### Finding the biaxial strain in its plane that gives ZrS2 (single layer) the maximum zone-centre phonon frequency without LO shift we want

Which biaxial strain in its plane gives ZrS2 (single layer) a maximum zone-centre phonon frequency without LO shift of 296 cm⁻¹, to within 1 cm⁻¹? We find out by calculating with GFN1-xTB in tblite 0.8.0. The runs are limited to -1.5, -0.75, 0, +0.75 and +1.5 %, and nothing in between.

The first run, at 0 %, gives 283 cm⁻¹. That lands below the target. To see which way to go, we run a second time at +1.5 % and get 271 cm⁻¹. We take a linear estimate through the last two runs: about −1.62 %. The nearest available setting, −1.5 %, gives 296 cm⁻¹. This one lands close enough to 296 cm⁻¹, inside the tolerance, and the search ends.

Here are all the runs we just went through, in the order we made them.

```
strain (%)  max. phonon at Γ, no LO shift (cm⁻¹)
0                                            283
1.5                                          271
−1.5                                         296
```